# Adjusting biaxial strain in the (001) plane to reach a chosen volume per atom in Zn5NiCu4 (P4/mmm)

Goal for Zn5NiCu4 (P4/mmm): find the biaxial strain in the (001) plane that gives a volume per atom of 12.790 Å³, to within 0.005 Å³. Runs are done in UPET at the PET-OMat-S level. Calculations are limited to -1.6, -0.8, 0, +0.8 and +1.6 %.

Beginning with 0 %, the value comes out at 12.765 Å³.
So far the value is too low. Known from physics: stretching a crystal usually gives it more volume. Next run uses +1.6 % and gives 12.802 Å³.
Drawing a straight line through the two latest results points to roughly +1.08 %. At +0.8 %, the nearest setting, the value is 12.790 Å³.
Target reached, and the search ends after three runs.